This search covers 15 point defects in crystals that contain arsenic. The target is a change in volume per atom of 2.5 %, within 0.1 %, calculated with r2SCAN in VASP for one candidate at a time.

The table below lists the distance to the site's neighbours for each candidate, taken from earlier calculations.

\begin{tabular}{lrrr}
\hline
candidate & crystal structure & defect & mean distance to neighbours (Å) \\
\hline
Ga2InAs2P & P3m1 & Cd-doped, cell of 24 atoms & 2.57 \\
InAs & I-4m2 & 25\% Cd, −1.5\% biaxial strain in the (001) plane & 2.63 \\
AlGa4As5 & I-4 & Pb-doped, cell of 40 atoms & 2.73 \\
K2SnAs2 & Ibam & Sb-doped, cell of 30 atoms & 2.72 \\
K2Mg2SbAs & C2/c & Se-doped, cell of 24 atoms & 2.77 \\
GaIn2SbAs2 & P3m1 & 12.5\% Sn & 2.68 \\
In2B2AsP3 & Pm & 12.5\% Cd & 2.48 \\
Al6SbAs5 & P3m1 & Hg-doped, cell of 48 atoms & 2.62 \\
NbSiAs & P4/nmm & Cu-doped, cell of 24 atoms & 2.56 \\
Al3InSb2AsP & Pmm2 & S-doped, cell of 32 atoms & 2.53 \\
BeSnAs2 & I-42d & Al-doped, cell of 32 atoms & 2.47 \\
AlInAs2 & P3m1 & Si-doped, cell of 36 atoms & 2.46 \\
Ti2GaAs3 & P-6m2 & P-doped, cell of 24 atoms & 2.56 \\
Mg3SbAs & Pm & Sn-doped, cell of 30 atoms & 2.90 \\
AlAs & zinc blende & 6.25\% Sn & 2.67 \\
\hline
\end{tabular}

Earlier results for point defects in crystals that contain arsenic show that those with a larger distance to the site's neighbours mostly have a larger change in volume per atom. This guides the choice of candidates.

The search begins with S-doped Al3InSb2AsP. Its change in volume per atom is calculated as −0.3 %. As the value is below the target, Pb-doped AlGa4As5 is tried next, having a larger distance to the site's neighbours (2.73 Å). It yields 2.5 %. This lies within the tolerance of the target, and the crystal is the one looked for. The search ends after two runs.